Adjusting share of P replaced by Sb to reach a specified lattice parameter a in InP (wurtzite)

Target: a lattice parameter a of 4.2053 Å (tolerance 0.0030 Å) for InP (wurtzite), to be reached by adjusting the share of P replaced by Sb. Method GFN1-xTB, code tblite. The choice of setting is restricted to 0, 5.56, 12.5 and 25 %.

The search begins at 5.56 %, which gives 4.2213 Å. This is above the target. One run does not show which way to go, so a second run is made at 25 %. It gives 4.2715 Å. Since the last step increased the distance to the target, the search turns to 0 %. The result is 4.2061 Å. That meets the target of 4.2053 Å. Search complete.